Data on ZrC (rock salt): volume per atom versus pressure

This section follows a search for the pressure that brings the volume per atom of ZrC (rock salt) to 12.46 Å³, with a tolerance of 0.05 Å³, based on PBE runs in CP2K. Runs are available at 0, 5, 10, 15 and 20 GPa and at no other settings, which means the setting in question can only be one of these.

At 15 GPa, the first value obtained is 12.24 Å³.

It is known that pressure lowers the volume per atom. With the current value too low, this pointed the search toward 10 GPa, and the run there gave 12.47 Å³. This lies within the tolerance, so the search ends here after two runs.